Problem: at which pressure does the minimum optical phonon frequency of ThB12 (Fm-3m) reach 249.56 cm⁻¹, to within 0.70 cm⁻¹? This is answered by calculations with r2SCAN in the unnamed plane-wave code. We may carry out runs at 0, 2.5, 5 and 10 GPa and at no intermediate or additional settings.

The first run, at 5 GPa, gives 257.45 cm⁻¹.

The value is above the target. With a single run the direction is unknown, so we try 0 GPa, which gives 249.75 cm⁻¹. That lies within the tolerance, and the search is complete after two runs.